Screening of films that contain platinum for a chosen maximum atomic spin moment

Calculations with PBEsol (GPAW 26.7.0) were run on one candidate after the other to find which of 8 films that contain platinum has a maximum atomic spin moment of 3.9 μB, with a tolerance of 0.1 μB.

Each candidate's mean nearest-neighbour distance has been obtained in earlier calculations. The values are summarised in the following table.

| candidate | crystal structure | film | mean nearest-neighbour distance (Å) |
|---|---|---|---|
| Ni3Pt(110) | P4/mmm | 7.4 Å | 2.41 |
| FePt(110) | P4/mmm | 5.7 Å | 2.63 |
| VPt3(100) | I4/mmm | 3.8 Å | 2.53 |
| CoNi2CuPt(001) | – | 12 Å, Pt at the surface | 2.44 |
| CrPtTe4(10-10) | P-3m1 | 6.9 Å | 2.62 |
| CrPtSbAs(10-10) | – | 7 Å, As at the surface | 2.61 |
| MnPt(110) | P4/mmm | 10.1 Å | 2.64 |
| MnFeCoPt(110) | P4mm | 6.0 Å | 2.45 |

The choice of candidates was guided by earlier results for films that contain platinum, in which those with a larger mean nearest-neighbour distance mostly show a larger maximum atomic spin moment.

1. First in line is CrPtTe4(10-10), yielding 2.7 μB.
2. Since the value is below the target, the next choice is MnPt(110), whose mean nearest-neighbour distance is larger at 2.64 Å. The result is 3.9 μB.

This matches 3.9 μB within the tolerance, and the search ends with this crystal.